# Targeting a specified strain normal to the plane in CoF2 (rutile) through control of biaxial strain in the (001) plane

The question addressed is which biaxial strain in the (001) plane brings the strain normal to the plane of CoF2 (rutile) to 0.8 %, within 0.2 %. Answers are obtained from PBEsol calculations carried out in the unnamed plane-wave code. Calculations are available only at the following settings: -1.6, -0.8, +0.8 and +1.6 %.

At +0.8 %, the initial calculation yields -0.7 %. The result up to this point is too low. Given that a crystal that is stretched in a plane usually gets thinner across it, the setting -0.8 % is examined next. It gives 0.7 %. This agrees with the target of 0.8 % within the tolerance, and the search ends after two runs.